**Finding the pressure that gives RuO4 (C2/c) the wanted minimum direct gap**

I want to know at what pressure the minimum direct gap of RuO4 (C2/c) comes to 2.808 eV, within 0.009 eV, and I determine this from SCAN calculations run in VASP. The geometries come from an earlier relaxation with HSE06+D3. Only the following settings can be run: 0, 1, 2 and 3 GPa.

A first calculation at 0 GPa yields 2.933 eV. The first run was at the end of the setting range, and its value was too high. With only one direction left, I moved to 1 GPa, which gave 2.858 eV. From the last two runs, a linear estimate points to about 1.7 GPa, so I chose 2 GPa as the nearest available setting. It gives 2.807 eV. That meets the target within tolerance. I ended the search after three runs.